The aim is to find the pressure at which the mean nearest-neighbour distance of VB2 (P6/mmm) equals 1.8856 Å to within 0.0020 Å. I use PBEsol calculations carried out with VASP. Only the settings 0, 5, 10 and 15 GPa could be computed, so the answer has to be chosen from among them.

The initial run at 0 GPa gives a value of 1.9081 Å. At this point my result was too high. It is known that pressure usually brings the atoms closer together, so the next setting I chose was 10 GPa, and it yielded 1.8893 Å. The change was in the right direction yet too small. I move further, to 15 GPa, and obtain 1.8808 Å. Neither 10 GPa nor 15 GPa reaches 1.8856 Å within the tolerance, although these neighbouring settings enclose it. I therefore report 10 GPa, whose result of 1.8893 Å is the closest. From a linear interpolation between the two results, the target would be met at about 12.2 GPa.

For completeness, I list every run in the sequence in which it was carried out.

| pressure (GPa) | mean nearest-neighbour distance (Å) |
|---|---|
| 0 | 1.9081 |
| 10 | 1.8893 |
| 15 | 1.8808 |